This section concerns the pressure needed for the Fermi velocity of W (bcc) to reach 8.41 ×10⁵ m/s, within a tolerance of 0.01 ×10⁵ m/s. I ran PBEsol calculations in VASP at successive settings. Calculations can be carried out only at the following settings: 0, 4, 8 and 12 GPa.

I began at 4 GPa and obtained 8.32 ×10⁵ m/s. The result is too low, but one point cannot show the direction of change, so I added a run at 8 GPa. This gave 8.41 ×10⁵ m/s. With this value inside the tolerance, I stopped the search after two runs in total.